## Selecting from crystals of three elements by band gap

Among 9 crystals of three elements, we seek one with a band gap of 2.9 eV (within 0.1 eV). Candidates are calculated singly, with LDA in CP2K, until one meets this. The table below lists the mean nearest-neighbour distance of each candidate, taken from earlier calculations.

```
candidate	structure	mean nearest-neighbour distance (Å)
Sc2AlN3	Immm	2.11
ZrBrN	Pmmn	2.32
ZnPbTe2	P-6m2	2.72
Cd4Sb2Se	P-6m2	2.70
LaAlO3	I4/mcm	2.01
Ti2Te2C	I4/mmm	2.35
ScAgO2	P4/mmm	2.14
MoPBr	P-6m2	2.52
MgGeO3	R-3	1.88
```

For crystals of three elements, previous results indicate that the band gap is mostly smaller where the mean nearest-neighbour distance is larger. The search makes use of this when choosing the next crystal. First, MgGeO3 is calculated, giving 4.1 eV. That is too high, so the next candidate is a crystal with a larger mean nearest-neighbour distance: Sc2AlN3, whose mean nearest-neighbour distance is 2.11 Å. It gives 0.3 eV. From the last two results, a straight line suggests a mean nearest-neighbour distance of about 1.95 Å. The remaining candidate closest to this is LaAlO3 (2.01 Å), giving 3.3 eV. At this point the search stops. To fit, a crystal would need a mean nearest-neighbour distance somewhere between 2.01 Å and 2.11 Å, as the rule behind the search and the values obtained so far suggest. None of the untried candidates has a mean nearest-neighbour distance in that interval. The nearest value was 3.3 eV, for LaAlO3.